## Search over pressure for a target band gap of MgCd2SnO4 (P4mm)

The aim was to find the pressure that brings the band gap of MgCd2SnO4 (P4mm) to 0.30 eV, within 0.01 eV. I calculated it with PBE in GPAW. Calculations are possible at 0, 2.5, 5, 7.5 and 10 GPa only, and at no other setting.

At 2.5 GPa, the first run gives 0.24 eV. The value is too low. With a single run the direction is not yet clear, so I tried 0 GPa next, which gives 0.22 eV. A straight line through the last two runs reaches the target at about 10.0 GPa. The nearest setting available is 10 GPa, which gives 0.44 eV.

With the target between the values at 2.5 GPa and 10 GPa, I chose 7.5 GPa for the next run. It gives 0.37 eV. The linear estimate from the last two runs is about 5.0 GPa. I used 5 GPa, the nearest setting available, and it gives 0.30 eV. With this result the search is finished, after five runs in total.